We seek the strain along [110] under uniaxial stress for which the mean nearest-neighbour distance of Na3As (Fm-3m) equals 3.065 Å within 0.001 Å. The calculations are done with optB88-vdW using SIESTA 5.4.2. Only the settings -1.5, -1, -0.5 and 0 % were available for the runs.

Run one is at 0 %, with a result of 3.083 Å. The result so far is too high. It is known that stretching a crystal usually moves its atoms apart. The next run therefore uses −0.5 %. It gives 3.077 Å. A linear estimate from the last two points puts the target near −1.50 %. We run at −1.5 %, the closest setting available. The result is 3.066 Å. The tolerance is met, and the search stops after three runs.